**Locating the biaxial strain in its plane that gives Sn3Se2S4 (single layer) a chosen mean nearest-neighbour distance**

Calculations with r2SCAN, run in VASP, are used to find the biaxial strain in its plane at which Sn3Se2S4 (single layer) has a mean nearest-neighbour distance of 2.627 Å to within 0.001 Å. The choice of setting is confined to 0, +0.75, +1.5 and +3 %.

The first run, at 0 %, gives 2.600 Å. +1.5 % is chosen next because the value is too low and stretching a crystal usually moves its atoms apart. It gives 2.613 Å. A straight line through the last two runs reaches the target at about +3.12 %. The nearest available setting is +3 %, which gives 2.627 Å. That is close enough to 2.627 Å, and the search finishes here.